### Looking for the right ionisation energy among films with (100) faces that contain oxygen

Out of 15 films with (100) faces that contain oxygen, which one comes to an ionisation energy of 6.345 eV, within 0.300 eV? We check the candidates one after another with r2SCAN in VASP.

Previous calculations provide a starting point: the band gap of each candidate, shown here.

| candidate | crystal structure | film | band gap (eV) |
|---|---|---|---|
| RbO(100) | Immm | 10.4 Å | 1.477 |
| BeO(100) | P4_2/mnm | 11.5 Å | 6.494 |
| SiO2(100) | C222_1 | 4.3 Å | 6.405 |
| CO2(100) | P4_12_12 | 6.0 Å | 5.313 |
| NbSi2BiO8(100) | I-4m2 | 10.2 Å | 2.010 |
| Ba2Sr2P2O(100) | I4/mmm | 4.8 Å | 0.941 |
| SrBiClO2(100) | Cmcm | 11.4 Å | 2.064 |
| KAg2AsO4(100) | I-42m | 5.9 Å | 1.292 |
| MnSeO3(100) | Pnma | 12.0 Å | 1.967 |
| Sr2HfSnO6(100) | I4/m | 11.4 Å | 3.243 |
| HfTiO4(100) | I-4m2 | 7.8 Å | 3.416 |
| SrCu2O3(100) | Cmmm | 7.8 Å | 0.147 |
| GeSnO4(100) | P-42_1m | 9.2 Å | 2.278 |
| HfSnO4(100) | P2_1/m | 11.3 Å | 2.675 |
| CaLaAlO4(100) | I4mm | 5.6 Å | 2.460 |

Previous results give us a rule of thumb for films with (100) faces that contain oxygen. When their band gap is larger, their ionisation energy is mostly higher too, and this guides the choice. The first candidate is BeO(100), with an ionisation energy of 7.175 eV. That is too high, so the next pick has a smaller band gap: CO2(100), at 5.313 eV. It gives 8.705 eV. Contrary to the rule of thumb, CO2(100) takes us further from the target. The band gap is clearly not the whole story, but the search continues. To bring the value down, Sr2HfSnO6(100) is calculated next, with a smaller band gap of 3.243 eV. It yields 6.319 eV. That matches the target of 6.345 eV, so this crystal is the one the search was after.